Using GPAW 26.7.0 with PBE, we change the pressure for ScTaGe2O6 (Fm-3m) until its mean nearest-neighbour distance lies within 0.003 Å of 2.143 Å. You can run the calculation at 0, 4, 8, 12 and 16 GPa, but at no other setting.

The first run, at 12 GPa, gives 2.119 Å. So far the result is too low, and pressure usually brings the atoms closer together. The search therefore moves to 4 GPa and obtains 2.144 Å. The result is close enough to 2.143 Å, and the search ends here.